In this exercise I search 9 films that contain tantalum for an electron affinity of 4.43 eV, within 0.03 eV, calculating one candidate at a time with PBE in CP2K. For the structures themselves I relied on a prior relaxation with PBEsol. Here is the band gap of each candidate, as known from previous calculations.

| candidate | crystal structure | film | band gap (eV) |
|---|---|---|---|
| LiTa2AgTe6(010) | C2/m | 3.7 Å | 0.5 |
| TaSi3C4(11-20) | P3m1 | 6.3 Å | 0.5 |
| TaAlO4(010) | Pbcn | 5.6 Å | 4.5 |
| TaGe2Sb(11-20) | R3m | 3.7 Å | 0.5 |
| BaTaSbO6(11-20) | P312 | 5.4 Å | 2.5 |
| TaInSe2S2(001) | P2_1/c | 12.7 Å | 0.3 |
| TaBiTe4(100) | Pmn2_1 | 3.9 Å | 1.8 |
| ScTaO4(110) | I4_1md | 4.8 Å | 4.4 |
| TaVCdO6(010) | Cm | 7.4 Å | 2.4 |

Among films that contain tantalum, earlier results show that a larger band gap mostly comes with a smaller electron affinity. So I use the band gap to decide which candidate to try. Starting with TaInSe2S2(001), I find 5.53 eV. I need a lower value, so I go to a crystal with a larger band gap. For BaTaSbO6(11-20), with 2.5 eV, I get 3.83 eV. By a straight line through the two latest results, the target should lie at a band gap near 1.7 eV. The remaining crystal closest to this is TaBiTe4(100) (1.8 eV). Its result is 3.62 eV. The result for TaBiTe4(100) moved away from the target, against the rule of thumb, so band gap is not all that counts. I continue the search. Since the value is too low, I move to LiTa2AgTe6(010), whose band gap is smaller at 0.5 eV. The result is 4.41 eV. That fits 4.43 eV within the tolerance, and the search ends after four runs.